Calculations with PBE, run in the unnamed code, were used to find the biaxial strain in the (100) plane that brings the volume per atom of Ga2In2As3N (Pm) to 22.990 Å³, allowing a deviation of 0.030 Å³. Calculations for this entry are available only at -0.5, 0, +0.5 and +1 %.

At +1 %, the starting point, the calculation yields 23.161 Å³. So far the result is too high. It is known that stretching a crystal usually gives it more volume, so +0.5 % is the natural next step, and it gives 22.989 Å³. The value is close enough to the target of 22.990 Å³, which ends the search after two runs. An interpolation between the runs places the exact value of 22.990 Å³ at roughly +0.503 %.